Screening crystals that contain ruthenium for a desired density of states near the Fermi level

Among 8 crystals that contain ruthenium, one with a density of states near the Fermi level of 1.370 states/eV per atom within 0.030 states/eV per atom is sought. Candidates are calculated one after the other with PBEsol+SOC using GPAW 26.7.0. Structural relaxation had been carried out beforehand with r2SCAN, and the resulting structures were used without further change. The following table lists the known mean atomic mass of each candidate.

| candidate | structure | mean atomic mass (u) |
|---|---|---|
| RhRu | P4/nmm | 102 |
| IrRu | P4/nmm | 147 |
| NiRu | P4/nmm | 80 |
| PdRu | P4/nmm | 104 |
| RuO2 | rutile | 44 |
| RuMo2Si6 | P-3m1 | 51 |
| PtRu | WC type | 148 |
| TaCo3Ru3W | P4mm | 106 |

Among crystals that contain ruthenium, a higher mean atomic mass has generally been found to accompany a higher density of states near the Fermi level in earlier results. The selection of candidates is guided accordingly.

The search begins with RhRu, for which the calculation gives 1.072 states/eV per atom.

The result is below the target, which points to a crystal with a higher mean atomic mass. For IrRu, with a mean atomic mass of 147 u, the value obtained is 0.907 states/eV per atom.

The result for IrRu moved away from the target, contrary to the rule of thumb, which shows that the mean atomic mass is not the only factor. To raise the result, a candidate with a higher mean atomic mass is selected, namely PtRu (148 u). It yields 1.357 states/eV per atom.

As this value is within the tolerance of the target, the search is concluded, and this crystal is the one sought.